The question was what biaxial strain in the (001) plane brings the volume per atom of CdNi3N (Pm-3m) to 11.525 Å³, give or take 0.020 Å³. I searched for the answer with SevenNet-l3i5 in SevenNet. I can't choose the setting freely. The runs can be done at 0, +1, +2 and +3 % and at no other values.

I started at 0 % and got 11.426 Å³. The value so far was too low. Since stretching a crystal usually gives it more volume, I knew which side to go to, and the next run at +2 % gave 11.630 Å³.

A straight line through the last two runs reaches the target at about +1.0 %. The nearest setting I could use was +1 %, and it gave 11.519 Å³. This meets the target of 11.525 Å³ within the tolerance, and I ended the search after three runs.